Biaxial strain in the (0001) plane needed for a given minimum direct gap in Y3Sc2Al2N7 (R3m)

Which biaxial strain in the (0001) plane gives Y3Sc2Al2N7 (R3m) a minimum direct gap of 0.848 eV, within 0.007 eV? Runs with PBE in VASP 6.6.1 settle it. Runs are possible only at the following settings: -1.5, -1, -0.5 and 0 %.

First run: 0 %, result 0.939 eV.

Starting at the extreme setting left a value that is too high. Every remaining setting lies on one side. The next run uses -0.5 % and gives 0.897 eV.

A straight line through the last two runs reaches the target at about -1.08 %. The nearest available setting is -1 %, which gives 0.852 eV.

This meets the target of 0.848 eV within the tolerance, and the search ends after three runs.